Determination of the biaxial strain in the (0001) plane at which ZnGeN2 (R-3m) attains a specified band gap

For ZnGeN2 (R-3m), the biaxial strain in the (0001) plane is to be found at which the band gap equals 0.71 eV within 0.01 eV. Runs are made with PBEsol in Quantum ESPRESSO. No settings other than -1, -0.5, 0, +0.5 and +1 % are available for runs.

A first calculation is made at +1 %, with the result 0.67 eV. The first run was made at an extreme of the available settings, and the value obtained was too low. Only the settings on one side therefore remain, and 0 % is taken next. It gives 0.76 eV. A linear estimate from the last two results places the target near +0.56 %. The closest setting available is +0.5 %, which yields 0.71 eV. With this result inside the tolerance, the search is complete after three runs.